How the share of Si replaced by Ge is chosen to give Li2Si2O5 (Ccc2) a wanted density

In this example, the share of Si replaced by Ge is sought at which the density of Li2Si2O5 (Ccc2) reaches 3.61 g/cm³, within 0.06 g/cm³. The question is answered by calculations with LDA in VASP. Calculations can be run only at the following settings: 0, 25, 50, 75 and 100 %.

A value of 3.11 g/cm³ is found in the first run, which is made at 50 %. Since the value is too low and the right direction is not yet known, a second run is made at 100 %. This gives 3.64 g/cm³. This is within the tolerance, so the search is complete.